This section finds the strain along [010] under uniaxial stress at which HfTi2SiO8 (Pm) has a band gap of 3.823 eV, within 0.005 eV. The runs use GLLB-SC in GPAW 26.7.0. The geometry of each crystal was relaxed beforehand, using r2SCAN. Runs are available only at -1.5, 0, +1.5 and +3 %.

The first run, at 0 %, gives 3.759 eV. The value is too low. The direction is not yet known. A second run at +3 % gives 3.824 eV. This meets the target of 3.823 eV within the tolerance. The search is complete.